It is to be determined at which strain along [010] under uniaxial stress the mean nearest-neighbour distance of V2Mn2O7 (C2/m) reaches 1.811 Å, within 0.001 Å. This is answered by calculations with PBE in VASP 6.6.1. No setting other than -2.4, -1.2, 0, +1.2 and +2.4 % can be used in a run.

The first run is made at 0 % and gives 1.808 Å. The value obtained so far is too low. Since stretching a crystal usually moves its atoms apart, the next run is made with +1.2 %, which gives 1.811 Å. This is within the tolerance around the target of 1.811 Å, and the search is ended after two runs.